Problem: find the share of Al replaced by Sc for which the calculated density of GaAlAs2 (P3m1) lies within 0.010 g/cm³ of 4.399 g/cm³. Method: r2SCAN, in the unnamed plane-wave code. Only the following settings are available for runs: 0, 33.3, 66.7 and 100 %.

The first run, at 66.7 %, gives 4.324 g/cm³. Too low, but a single point says nothing about the slope. We therefore run at 33.3 %, which gives 4.404 g/cm³. That is within the tolerance, and the search is complete.